We screen 10 crystals of space group R-3m for a Debye temperature of 195 K, allowing 20 K, with sequential MACE-MPA-0 calculations in MACE 0.3.16. Earlier calculations give the following values of volume per atom for the candidates.

| candidate | volume per atom (Å³) |
|---|---|
| NbAlN2 | 9.7 |
| Al2CdSO3 | 12.5 |
| CdPbSe2 | 26.7 |
| Al4InN5 | 9.3 |
| ZrSn3S8 | 24.2 |
| Ti3AlN4 | 9.3 |
| Hf3V2N5 | 10.5 |
| TiTaSi2 | 16.3 |
| ScInN2 | 12.2 |
| CaMgS2 | 20.5 |

The choice of candidates follows a trend seen in earlier results for crystals of space group R-3m. In these, a larger volume per atom usually comes with a lower Debye temperature.

1. Our first calculation, for TiTaSi2, gives 421 K.
2. This is too high, so we turn to a crystal with a larger volume per atom: ZrSn3S8, with a volume per atom of 24.2 Å³, gives 270 K.
3. The value exceeds the target. We therefore choose CdPbSe2, whose volume per atom is larger at 26.7 Å³, and obtain 181 K.

This crystal is therefore the one we look for, and the search ends.